**Finding the biaxial strain in the (001) plane at which AlF3 (ReO3 type) reaches a target density**

The task is to find the biaxial strain in the (001) plane at which AlF3 (ReO3 type) has a density of 2.956 g/cm³, to within 0.008 g/cm³. Calculations with vdW-DF-cx, performed in SIESTA, provide the answer. The setup permits calculations at -3, -2, -1 and 0 %, and no other values can be chosen.

We begin at 0 % and obtain 2.903 g/cm³.

Because the current value is too low and stretching a crystal usually lowers its density, the setting is moved accordingly. The run at −1 % gives 2.956 g/cm³. The result falls within the tolerance, and the search stops after two runs.